## Tuning the volume per atom of Ni4Si3Ge (Pm) by biaxial strain in the (001) plane

Which biaxial strain in the (001) plane gives Ni4Si3Ge (Pm) a volume per atom of 12.498 Å³, within 0.010 Å³? Runs with PET-OMat-S in UPET settle it. The search is limited to -2.25, -1.5, -0.75 and 0 %, as runs at other settings are not possible.

The search starts at −2.25 %, with a result of 12.263 Å³. The value so far is too low. Since stretching a crystal usually gives it more volume, the next setting is −0.75 %. It gives 12.418 Å³. The last two results, joined by a straight line, hit the target at about +0.02 %. A run at 0 %, the nearest setting, gives 12.497 Å³. The result lies within the tolerance, so no further run is needed.

The table gives every run from this text in the order it was made.

| strain (%) | volume per atom (Å³) |
|---|---|
| −2.25 | 12.263 |
| −0.75 | 12.418 |
| 0 | 12.497 |